Screening of crystals of space group I4/mmm for a target band gap

Among 10 crystals of space group I4/mmm, a crystal with a band gap of 1.9 eV (tolerance 0.2 eV) was sought. Each candidate was calculated in turn with PBE0 in VASP. The crystal structures had been relaxed with r2SCAN beforehand.

For all candidates, the mean atomic mass was available beforehand, as listed below.

```
candidate,mean atomic mass (u)
Ba3In2O6,67.1
Pb3Te2S,151.5
Sc2GaN3,33.6
K3ScCl4F2,34.2
Li3ScCl4F2,24.6
Ag5Cl4F,70.0
Cu2PbS2,79.7
ScAg3Cl4F2,54.8
K2Na2Cl2O,30.2
CsRbK2Nb4O12,43.0
```

Earlier results for crystals of space group I4/mmm showed that those with a higher mean atomic mass mostly had a smaller band gap. This trend was used to choose the next candidate. Pb3Te2S was calculated first. Its band gap came out at 1.3 eV. To bring the value up, a lower mean atomic mass was needed. Cu2PbS2, at 79.7 u, was calculated and returned 1.6 eV. The value was below the target. Ba3In2O6 followed, with a lower mean atomic mass of 67.1 u, and yielded 2.9 eV. A straight-line estimate through the two latest results pointed to a mean atomic mass near 76.8 u. Among the candidates left, Ag5Cl4F (70.0 u) was closest. Its result was 2.5 eV. The search ended without a match. Based on the results so far and the rule that guided the search, the wanted crystal was expected to have a mean atomic mass between 70.0 u and 79.7 u, but none of the untried candidates fell in that range. The closest result was that of Cu2PbS2, at 1.6 eV.